Solving for the share of La replaced by Y at which La3NbO7 (Cmcm) reaches a target density

Task: find the share of La replaced by Y that brings the density of La3NbO7 (Cmcm) to 6.0 g/cm³. The result may deviate by 0.1 g/cm³. We compute with SevenNet-0+D3(BJ) in SevenNet. The available settings are 0, 33.3, 66.7, 83.3 and 100 %. No others can be used.

At 0 %, the first run yields 6.3 g/cm³. An extreme setting was tried first. The value there is too high. Only one direction is left open. Setting 33.3 % is run next. It yields 6.0 g/cm³. That lies within the tolerance. The search took two runs.